### TiB2 (P6/mmm): the pressure that gives a wanted transverse speed of sound

Question: which pressure gives TiB2 (P6/mmm) a transverse speed of sound of 7.352 km/s, to within 0.009 km/s? Runs with UPET 0.3.1 at the PET-OMAD-S level settle it. Runs are available only at 0, 2.5, 5 and 7.5 GPa.

Starting at 2.5 GPa, we obtain 7.412 km/s.

That is too high, and one run does not show which way to go, so a second run follows at 7.5 GPa. It gives 7.525 km/s.

A linear estimate from the last two runs puts the target at about -0.2 GPa, so we run the closest setting, 0 GPa, and get 7.353 km/s.

The target, 7.352 km/s, is met within tolerance, and the search ends.

The full sequence of runs is given below.

```
pressure (GPa),transverse speed of sound (km/s)
2.5,7.412
7.5,7.525
0,7.353
```